This brief looks for the biaxial strain in the (001) plane at which In2SeS (Pmn2_1) has a density of 5.12 g/cm³, to within 0.01 g/cm³. The calculations use MACE-MPA-0 and are run with MACE 0.3.16. For reference, the available settings are -1.6, -0.8, 0, +0.8 and +1.6 %, and no others.

The first run, at 0 %, gives 5.23 g/cm³. It is known that stretching a crystal usually lowers its density. With the current value too high, the next setting to try is +0.8 %, which yields 5.17 g/cm³. The last two points define a straight line that meets the target at about +1.47 %. At +1.6 %, the closest available setting, the value is 5.10 g/cm³. Neither +0.8 % nor +1.6 % gives a result within the tolerance, although the target of 5.12 g/cm³ lies between them and they are neighbours. The closer of the two is +1.6 %, at 5.10 g/cm³. Linear interpolation puts the target at about +1.37 %.

The following table gathers these runs in the sequence in which they were performed.

\begin{tabular}{lr}
\hline
strain (\%) & density (g/cm³) \\
\hline
0 & 5.23 \\
0.8 & 5.17 \\
1.6 & 5.10 \\
\hline
\end{tabular}